Among 8 crystals that contain gallium, the one with a formation energy of -0.569 eV/atom, within 0.030 eV/atom, was sought. The formation energy was calculated for one candidate at a time with r2SCAN in VASP. Values of the volume per atom, obtained in earlier calculations, are available for all candidates and are listed below.

```
candidate          volume per atom (Å³)
LaGa3Te4 (I422)                  28.290
AlGaPN (Pmn2_1)                  15.249
GaSb (I-4m2)                     23.408
Ga3In3AsP5 (P3m1)                23.377
GaSbTeS2 (Imm2)                  31.027
Al2Ga2PN3 (Pm)                   12.937
YAlGaN3 (Imm2)                   10.957
Sc3Ga3WO12 (R3)                  10.899
```

The selection was guided by earlier results for crystals that contain gallium, in which a larger volume per atom is mostly accompanied by a higher formation energy.

A value of -0.816 eV/atom was obtained for the first candidate, Al2Ga2PN3.

A crystal with a larger volume per atom was needed after this low value, and AlGaPN, at 15.249 Å³, was calculated, giving -0.572 eV/atom.

Since the result corresponds to the target of -0.569 eV/atom, this crystal was taken as the one sought.